Worked example: the pressure at which PtSe2 (CdI2 type) reaches a given lattice parameter a

For PtSe2 (CdI2 type) we seek the pressure that brings its lattice parameter a to 3.759 Å, allowing a tolerance of 0.001 Å. The calculations are run with PBE+D3(BJ) in GPAW 26.7.0. Only the settings 0, 0.5, 1, 1.5 and 2 GPa can be computed. Intermediate values are not available.

Starting at 0 GPa, the result is 3.771 Å. It is known that pressure usually shortens the lattice parameters. With the present result too high, that points us towards 0.5 GPa, and the calculation there gives 3.768 Å.

Drawing a straight line through the two most recent results, we expect the target near 2.00 GPa. We therefore run at 2 GPa, the closest setting to hand, and obtain 3.759 Å. We are within the tolerance, so the search is complete.